## The biaxial strain in the (0001) plane at which Ga3SbP2 (P3m1) reaches a target mean nearest-neighbour distance

Calculations with PBEsol in VASP were used to find the biaxial strain in the (0001) plane at which Ga3SbP2 (P3m1) has a mean nearest-neighbour distance of 2.3835 Å, within 0.0009 Å. Only the settings -3, -2, -1 and 0 % can be computed.

The first run, at 0 %, gave 2.3956 Å. So far the result is too high. It is known that stretching a crystal usually moves its atoms apart. The search therefore moves to -1 %. There the value is 2.3896 Å. A linear estimate from the last two runs places the target near -2.0 %. We used the nearest available setting, -2 %, and obtained 2.3837 Å. This lies within the tolerance of the target value. No further runs are needed.